Debye temperature as a selection criterion for crystals that contain niobium

This section describes a search among 11 crystals that contain niobium for one whose Debye temperature equals 365.95 K, within 8.00 K. Each candidate is calculated individually with MACE-MPA-0 in MACE 0.3.16. For all candidates, the volume per atom has already been calculated. The values are collected below.

| candidate | volume per atom (Å³) |
|---|---|
| NbCo2Cu (P3m1) | 13.3 |
| KNb2BiO6 (Fm-3m) | 13.6 |
| ZrNbMo2 (Heusler) | 17.9 |
| ZrTiNb2O8 (Pm) | 11.1 |
| TiTa2NbO8 (Cmmm) | 11.8 |
| ZrNbCrN3 (P3m1) | 10.5 |
| NbAl (P4/mmm) | 16.9 |
| CaNbAsO6 (P312) | 13.0 |
| TaNbP2 (Cm) | 15.5 |
| Sr2ZrNbO6 (P4/mmm) | 14.2 |
| Ta3NbRh12 (Im-3m) | 14.9 |

Among crystals that contain niobium, a larger volume per atom has mostly been found together with a lower Debye temperature in earlier results, and the search is directed accordingly.

The first calculation is carried out for TiTa2NbO8 and yields a Debye temperature of 489.70 K. As the result is too high, a candidate with a larger volume per atom is taken next. For Ta3NbRh12 (14.9 Å³), the calculation gives 453.58 K. The value lies above the target. The search therefore moves to ZrNbMo2, whose volume per atom of 17.9 Å³ is larger, and obtains 219.29 K. On a linear estimate from the last two results, the target corresponds to a volume per atom of about 16.0 Å³. The candidate nearest to this is TaNbP2, at 15.5 Å³, and the calculation gives 468.98 K. Fitting a straight line to the last two points gives a volume per atom of roughly 16.5 Å³ for the target. Among the candidates left, NbAl, with 16.9 Å³, is closest. Its result is 362.02 K. The value agrees with the target of 365.95 K within the tolerance, so this crystal is the one being looked for.